The search covers 13 sheets that contain phosphorus, of which one with a band gap of 1.53 eV, to within 0.06 eV, is required. Each candidate is calculated individually with PBE in GPAW 26.7.0. Earlier calculations provide the mean nearest-neighbour distance for every candidate, as given in the following table.

\begin{tabular}{lr}
\hline
candidate & mean nearest-neighbour distance (Å) \\
\hline
CrPTe4 & 2.543 \\
TaNbIn2P4Cl4 & 2.490 \\
B4P3N & 1.650 \\
NbPbPCl & 2.558 \\
GeP & 2.369 \\
MnZnPCl & 2.379 \\
CrPS4 & 2.121 \\
WMo3P4Br4 & 2.505 \\
CrPO4 & 1.643 \\
CrPSe4 & 2.287 \\
Ga2PBr & 2.488 \\
W3MoP4Br4 & 2.511 \\
Cd2PI & 2.630 \\
\hline
\end{tabular}

In earlier results for sheets that contain phosphorus, the mean nearest-neighbour distance and the band gap mostly move in opposite directions, those with a larger mean nearest-neighbour distance having a smaller band gap. This serves as a guide to the choice.

Cd2PI is calculated first and gives 0.58 eV. The result lies below the target. A candidate with a smaller mean nearest-neighbour distance is therefore selected, namely CrPS4, at 2.121 Å, and its calculation yields 0.80 eV. To raise the result, the search moves to a smaller mean nearest-neighbour distance, selecting B4P3N (1.650 Å). The value obtained is 1.51 eV. With this value, the crystal meets the target of 1.53 eV and the search is complete after three runs.